### Searching among crystals that contain lithium for a crystal with a chosen minimum direct gap

Among 9 crystals that contain lithium, one with a minimum direct gap of 1.3 eV within 0.1 eV is sought. The calculations use r2SCAN in VASP, one candidate at a time. All structures come from an earlier relaxation with PBE+D3(BJ). For all candidates the mean atomic mass is known in advance, as the table shows.

```
candidate          mean atomic mass (u)
LiInPBr (R3m)                      58.2
LiAgAu2Cl8 (P-1)                   66.0
LiInP2O6 (C2)                      28.0
LiP2HO6 (R32)                      16.6
LiAgAu2Br8 (P-1)                   95.7
LiInPCl (R3m)                      47.0
LiAgAu2I8 (P-1)                   127.0
LiScS2 (P3m1)                      29.0
CaLi2ZrO4 (P-3m1)                  26.1
```

For crystals that contain lithium, earlier results indicate that minimum direct gap mostly falls where mean atomic mass is higher. The search uses this to pick candidates.

Starting with LiAgAu2Br8, the calculation gives 0.7 eV. Too low. Next is LiInPBr, whose mean atomic mass of 58.2 u is lower, with a result of 1.7 eV. From the last two results, a straight line points to a mean atomic mass of about 73.2 u. Closest to that is LiAgAu2Cl8, with 66.0 u, which gives 1.1 eV. With three runs completed, the search comes to an end without finding the wanted crystal. Both the results and the rule behind the search point to a mean atomic mass between 58.2 u and 66.0 u. Among the candidates not yet computed, none has a value in that interval. The best result remains LiAgAu2Cl8's, with 1.1 eV.